## Tuning the mean nearest-neighbour distance of Ca3SnO (Pm-3m) by biaxial strain in the (001) plane

The aim is to find the biaxial strain in the (001) plane that gives Ca3SnO (Pm-3m) a mean nearest-neighbour distance of 2.5970 Å, to within 0.0020 Å. Runs with optB86b-vdW in VASP settle the question. Runs are available only at the following settings: -1.5, -0.75, 0, +0.75 and +1.5 %.

The first calculation is done at −0.75 % and comes out at 2.5828 Å. So far the result is too low. It is known that stretching a crystal usually moves its atoms apart, which points the search toward +0.75 %. That run gives 2.6010 Å. Since the target falls between the values at −0.75 % and +0.75 %, 0 % is tried next. The result is 2.5964 Å. That is within the tolerance, so the search ends here. An interpolation between the runs puts the point of exactly 2.5970 Å at about +0.098 %.